Finding a wanted band gap among crystals that contain silicon

The task is to find, among 15 crystals that contain silicon, a crystal with a band gap of 1.61 eV, within 0.20 eV. Each candidate is calculated in turn with WC in GPAW. The geometries used here come from an earlier relaxation with PBEsol. Below, each candidate is listed with its mean atomic mass, which we already know.

```
candidate	structure	mean atomic mass (u)
SiGe	C2/c	50.4
MoSiGe	I4mm	65.6
SiO2	Pnma	20.0
Ti5NiPd2Si8	Pm	46.0
Fe2SiGe	P-6m2	53.1
Si3SnO8	R3m	27.6
TaSi2Ge2C	P3m1	65.7
Mg4SiPbO8	F-43m	32.9
CdCu2SiTe4	I-42m	97.2
HfSiGePbO8	Imm2	51.2
HfTi3Si4	Pm	54.3
PdPt2IrSi4	Pm	100.1
SiO2	P3_221	20.0
SiGe2SnO8	Cmmm	35.0
Ag2HgSiTeSe3	Cm	101.1
```

For crystals that contain silicon, earlier results suggest a simple guide: a higher mean atomic mass usually comes with a smaller band gap.

We start with HfSiGePbO8, whose band gap comes out as 0.77 eV. Too low. We move to SiGe2SnO8, whose mean atomic mass is lower at 35.0 u, and get 1.74 eV. That lies close enough to 1.61 eV, so this is the crystal the search was meant to find.